**Finding the biaxial strain in the (010) plane that gives SnSiO4 (Cmmm) its target density**

For SnSiO4 (Cmmm), we are looking for the biaxial strain in the (010) plane that gives a density of 5.84 g/cm³ within 0.01 g/cm³. Each run is an r2SCAN+rVV10 calculation in VASP 6.6.1. We can carry out the calculations at 0, +0.5, +1 and +1.5 %, and at no other settings.

Starting from 0 %, we get 5.94 g/cm³.

So far the result is too high. Since stretching a crystal usually lowers its density, we moved to +1 % next, and that gave 5.84 g/cm³. With that inside the tolerance, we can stop. The search used two runs altogether.